# Finding the right mean nearest-neighbour distance among crystals of space group Cm

Our candidates are 10 crystals of space group Cm. The goal is a mean nearest-neighbour distance of 2.4643 Å, within 0.0400 Å. Each calculation uses PBE in VASP 6.6.1 and covers one crystal. The mean atomic mass is already known for every candidate. Here it is:

| candidate | mean atomic mass (u) |
|---|---|
| YZr2Al3Ni3 | 58.7 |
| CsLiH4SO5 | 21.3 |
| Si3Sn2C5 | 38.2 |
| Si6GeSn | 45.0 |
| CaZn3O4 | 37.5 |
| Ga3In3As2N4 | 63.3 |
| Mg5Te3Se2 | 66.2 |
| Sc2AlGaIn2N6 | 41.7 |
| ZrSiN2O | 32.7 |
| YScB2N4 | 26.4 |

We can lean on earlier results for crystals of space group Cm. In those, crystals with a higher mean atomic mass mostly had a larger mean nearest-neighbour distance. The choice follows this trend.

1. First candidate: CaZn3O4. Its mean nearest-neighbour distance is 2.0247 Å.
2. This is too low, so we go to a crystal with a higher mean atomic mass. That is YZr2Al3Ni3, with 58.7 u. Its result is 2.5847 Å.
3. The result is too high. We move to a lower mean atomic mass and take Si6GeSn (45.0 u). It gives 2.4008 Å.

So far the results point to a window. The wanted crystal should have its mean atomic mass between 45.0 u and 58.7 u. That follows from the data and from the rule we searched by. But no untried candidate sits in that window, so the search closes empty. Closest so far: Si6GeSn, with 2.4008 Å.